Calculations with PBEsol in FLEUR are made, one candidate after another, to find which of 15 crystals that contain hafnium reaches a degree of spin polarisation near the Fermi level of 20.22 % within 2.00 %. All structures used here were first relaxed with PBE.

Each candidate is listed below with its mean atomic mass, a quantity already known:

```
candidate	mean atomic mass (u)
HfCr2CN2 (P3m1)	53.8
Hf2CoPt3Si4 (C222)	111.3
Hf2CoNi3Si4 (C222)	70.4
Hf2TiVN4 (P2/m)	64.0
Hf4Cr2BN (P-3m1)	105.3
Ba2HfVO6 (P4/mmm)	60.0
HfAl2Co3 (P6/mmm)	68.2
Hf2RuSiN4 (Pmmm)	67.8
HfCo3P2 (P6/mmm)	69.5
HfCrN2 (P-3m1)	64.6
Hf2CrN3 (P-3m1)	75.2
HfCrC2 (R-3m)	63.6
HfCo (CsCl type)	118.7
HfCrN2 (P4/mmm)	64.6
HfVN2 (P4/mmm)	64.4
```

The selection is guided by a trend found earlier for crystals that contain hafnium: those with a higher mean atomic mass tend to have a lower degree of spin polarisation near the Fermi level.

The search begins with HfCr2CN2. Its degree of spin polarisation near the Fermi level is calculated to be 47.27 %.

This is too high, so a crystal with a higher mean atomic mass is taken next: Hf2CoNi3Si4, whose mean atomic mass is 70.4 u. It gives 2.18 %.

According to a linear estimate, a mean atomic mass of approximately 63.8 u should meet the target. The nearest of the remaining crystals is HfCrC2, whose mean atomic mass is 63.6 u, and the calculation gives 52.54 %.

The value lies above the target. The search therefore turns to HfCo3P2, whose mean atomic mass of 69.5 u is higher, and obtains 21.21 %.

This crystal is the one sought, and the search concludes after four runs.